We want the lattice parameter c of AuPd5Sn2 (Amm2) to equal 9.579 Å, within 0.009 Å. The setting we vary is the pressure. Each run is a PBEsol calculation in GPAW. Only the following settings can be chosen for a run: 0, 4, 8 and 12 GPa.

Let us start with 0 GPa. The result is 9.709 Å. The current value is too high. Here the physics helps, since pressure usually shortens the lattice parameters. The next setting is therefore 8 GPa. It gives 9.577 Å. This result is within the tolerance. No more runs are needed. If we interpolate between the runs, we can go one step further. Exactly 9.579 Å would be reached near 7.88 GPa.